Ionisation energy of MoTe2 (single layer) as a function of biaxial strain in its plane

The aim here is to find the biaxial strain in its plane at which MoTe2 (single layer) has an ionisation energy of 5.24 eV, give or take 0.01 eV. Each run uses LDA in GPAW. The available settings are limited to 0, +1, +2 and +4 %.

First up is 0 %, giving 5.15 eV. Run one used an extreme setting, and its value was too low. That leaves settings on one side only, and +2 % comes next, giving 5.24 eV. This result is within tolerance, and the search is done.